Among 10 crystals that contain phosphorus, I searched for one whose formation energy equals -0.337 eV/atom to within 0.030 eV/atom, using PBEsol calculations in the unnamed plane-wave code, one candidate at a time. The mean atomic mass of each candidate is already known and is listed in the following table.

\begin{tabular}{lr}
\hline
candidate & mean atomic mass (u) \\
\hline
OsP2 (Pnnm) & 84.06 \\
SrMg2AsP (P4mm) & 48.43 \\
Ga3As2P (Cmc2\_1) & 65.00 \\
GeSn2P4 (P2\_1/m) & 61.99 \\
BaNa3Sr2P3 (Amm2) & 52.72 \\
Al4GaAs4P (R3m) & 50.83 \\
GaAlP2 (P3m1) & 39.66 \\
Al2In2AsP3 (Cm) & 56.43 \\
Sn2P2IBr (Cm) & 84.36 \\
MgSnAsP (R3m) & 62.23 \\
\hline
\end{tabular}

I picked the next candidate using a trend seen in earlier results for crystals that contain phosphorus, where those with a higher mean atomic mass mostly also have a higher formation energy.

Starting with Al4GaAs4P, I obtain -0.428 eV/atom. The value is below the target. Moving to a higher mean atomic mass, I calculated Al2In2AsP3, whose mean atomic mass is 56.43 u, and found -0.365 eV/atom. The search therefore ends here, with this crystal as the one sought.